We look for a crystal with a substitution energy of 1.815 eV, allowing 0.200 eV, among 12 cadmium-doped crystals. One candidate at a time is calculated with PET-OMat-S in UPET 0.3.1.

The table below lists the distance to the site's neighbours of each candidate, taken from earlier calculations.

```
candidate  crystal structure                      defect  mean distance to neighbours (Å)
GaAl3N4                   Cm  Cd-doped, cell of 32 atoms                            2.191
ZnAlGaSe4                I-4  Cd-doped, cell of 35 atoms                            2.663
Ga2S3                   P6_1  Cd-doped, cell of 30 atoms                            2.554
TiAlCu2              Heusler  Cd-doped, cell of 32 atoms                            2.694
GaAlP2                   R3m  Cd-doped, cell of 28 atoms                            2.567
Cu6PtAs                Fm-3m  Cd-doped, cell of 32 atoms                            2.689
LuSc3N4                 R-3m  Cd-doped, cell of 32 atoms                            2.401
ScBiTeO2                I4mm  Cd-doped, cell of 25 atoms                            2.430
AlAuO2              P6_3/mmc  Cd-doped, cell of 32 atoms                            2.184
Mg2VBr6                P-31m  Cd-doped, cell of 27 atoms                            2.786
Ag3Sn                   Pmmn  Cd-doped, cell of 32 atoms                            3.054
Y2ScGaN4                 R3m  Cd-doped, cell of 32 atoms                            2.390
```

To choose among the candidates, we use what earlier results for cadmium-doped crystals show: a larger distance to the site's neighbours mostly comes with a lower substitution energy.

1. The first calculation, for Cd-doped GaAlP2, gives a substitution energy of 1.059 eV.
2. The result falls short, and the next choice is Cd-doped ScBiTeO2, whose distance to the site's neighbours of 2.430 Å is smaller. It yields 0.117 eV.
3. With Cd-doped ScBiTeO2 the value moved away from the target. The distance to the site's neighbours is a useful guide but not a complete one, so we continue. Since the result lies below the target, we turn to a crystal with a smaller distance to the site's neighbours. This is Cd-doped GaAl3N4, at 2.191 Å, and it gives 3.497 eV.
4. A linear estimate through the last two results gives a distance to the site's neighbours of about 2.310 Å. Next is Cd-doped Y2ScGaN4, with 2.390 Å, the closest among the remaining candidates. The result is 1.795 eV.

This crystal is the one that was looked for, so the search ends here.